At which strain along [111] under uniaxial stress does the minimum direct gap of CdS (zinc blende) come to 1.02 eV, within 0.01 eV? Calculations with PBE+SOC in GPAW give the answer. The crystal structures were relaxed beforehand with a different method, PBEsol. Results can be looked up for the settings 0, +1.2, +2.4 and +3.6 %, but not for any intermediate setting.

A first calculation at 0 % yields 1.11 eV.

With the first run at the edge of the range and its value too high, there is just one direction left. We continue with +2.4 % and obtain 1.04 eV.

A linear estimate from the last two runs puts the target near +3.1 %. We use the closest available setting, +3.6 %, and get 0.99 eV.

For the settings available, 1.02 eV cannot be hit. It lies between the results of the neighbouring settings +2.4 % and +3.6 %, and neither is within the tolerance. The nearest result is 1.04 eV, from +2.4 %. Drawing a straight line between the two gives about +2.9 % for the target.

For reference, all of these runs are collected in the following table, in the order they were carried out.

```
strain (%)	minimum direct gap (eV)
0	1.11
2.4	1.04
3.6	0.99
```